The target is a mean nearest-neighbour distance of 2.4854 Å for Dy2TeO2 (I4/mmm), with an accepted deviation of 0.0010 Å. The required biaxial strain in the (001) plane is found from a series of CHGNet 0.3.0 calculations in the chgnet package. Only the settings -0.75, 0, +0.75 and +1.5 % are available for runs.

The first run is made at +0.75 % and gives 2.4932 Å. So far the result is too high. It is known that stretching a crystal usually moves its atoms apart. The search is therefore moved to 0 %, and 2.4855 Å is obtained. This is within the tolerance around the target of 2.4854 Å, and the search is ended after two runs.